# Finding the biaxial strain in the (100) plane that gives ScAl3O6 (Cm) a chosen volume per atom

Let me now determine at which biaxial strain in the (100) plane the volume per atom of ScAl3O6 (Cm) equals 10.50 Å³ to within 0.01 Å³. I calculate it with WC, running SIESTA 5.4.2. Keep in mind that the only settings I am able to compute are 0, +1.2, +2.4 and +3.6 %.

I begin at +1.2 %, which gives 10.41 Å³. Since the value is too low and stretching a crystal usually gives it more volume, I shift to +2.4 %. The result there is 10.50 Å³. That is within the tolerance, so I stop here.